# Adjusting the pressure to set the lattice parameter a of BaZrAl2O6 (P2_1/m)

Calculations with rev-vdW-DF2 in CP2K were made to find at which pressure the lattice parameter a of BaZrAl2O6 (P2_1/m) would come to 5.2972 Å, with a tolerance of 0.0060 Å. Only the settings 0, 1.5, 3 and 6 GPa were open to calculation.

The first run, at 0 GPa, gave 5.3370 Å. Because pressure usually shortens the lattice parameters, and the value up to this point was too high, 3 GPa was taken as the next setting. It yielded 5.3097 Å. The last step had gone the right way but not far enough, so the next run went further, to 6 GPa, and gave 5.2780 Å. The search ended without success. Between the neighbouring settings 3 GPa and 6 GPa the result crossed the target of 5.2972 Å, but both values lay outside the tolerance. The nearer of the two was 3 GPa, at 5.3097 Å, and a straight line between them gave about 4.2 GPa for the target.